Target: a density of 8.2 g/cm³, within 0.2 g/cm³. Candidates: 10 crystals that contain oxygen. Method: PBEsol in VASP, one candidate per run.

For guidance, the mean atomic mass of each candidate is given here.

```
candidate,mean atomic mass (u)
NbGe3O8 (P-4m2),36.57
FeCuS2O8 (C2/m),25.96
TaNbGeO6 (P4_2nm),49.16
Na3BiO4 (P2/c),42.74
HfTiSi6O16 (C2),27.12
Li3TaO4 (I4/mmm),33.22
Gd2Mo2O7 (Fd-3m),56.22
K2IBrO6 (Cm),38.10
ScGaBi2O6 (R-3),62.86
HfVIrWO8 (Pmmm),61.12
```

The choice draws on earlier results for crystals that contain oxygen: there, a higher mean atomic mass usually comes with a higher density. The search starts with HfTiSi6O16, which gives 2.6 g/cm³. A higher mean atomic mass should raise the result, so ScGaBi2O6 (62.86 u) follows and gives 8.2 g/cm³. This crystal is the one sought, and the search ends.